### Finding the share of Sb replaced by As at which Al3GaIn2Sb6 (Cm) reaches a given lattice parameter c

Using PET-OMat-S in UPET, we search for the share of Sb replaced by As at which the lattice parameter c of Al3GaIn2Sb6 (Cm) lies within 0.0500 Å of 12.5598 Å. The setting cannot be varied freely here, because results can be obtained at 0, 16.7, 66.7, 83.3 and 100 % and at no other values.

A first calculation at 0 % yields 12.7328 Å.

The value from the first run, made at an extreme setting, is too high. Because no setting lies further out on that side, the search must turn toward the others, and the next run, with 16.7 %, gives 12.5892 Å. This is within the tolerance of the target, so the search ends here.